**Finding the biaxial strain in the (100) plane that gives YFe2B2 (I4/mmm) a wanted mean nearest-neighbour distance**

We want to find the biaxial strain in the (100) plane at which YFe2B2 (I4/mmm) attains a mean nearest-neighbour distance of 2.1693 Å, to within 0.0030 Å. This is done with a series of calculations using MACE-MPA-0 in MACE 0.3.16. The calculations, however, can only be carried out at -4.5, -3, -1.5 and 0 %, and at no other settings.

The first run, at 0 %, gives 2.1915 Å. The result up to this point is too high. It is known that stretching a crystal usually moves its atoms apart, so the setting has to be shifted accordingly, and with −3 % the calculation gives 2.1597 Å. A linear estimate from the last two runs places the target at roughly −2.1 %, so the next run is at the nearest available setting, −1.5 %. It gives 2.1750 Å. No available setting reaches the target. The two neighbouring settings −3 % and −1.5 % bracket 2.1693 Å, yet both results miss it by more than the tolerance. Of these, −1.5 % comes closest with 2.1750 Å, and a linear interpolation places the target at about −2.1 %.